Calculations with bond-order in LAMMPS determine at which pressure the lattice parameter a of GaAs (wurtzite) comes to 3.9721 Å within 0.0020 Å. The available settings are limited to 0, 0.5, 1 and 2 GPa.

The first run, at 0 GPa, gives 4.0050 Å.

We know that pressure usually shortens the lattice parameters. As the present value is too high, the search continues with 0.5 GPa and obtains 3.9964 Å.

The last two runs define a straight line that meets the target at about 1.91 GPa. We therefore calculate at 2 GPa, the nearest option, which gives 3.9715 Å.

This lies within the tolerance of the target, and the search ends here.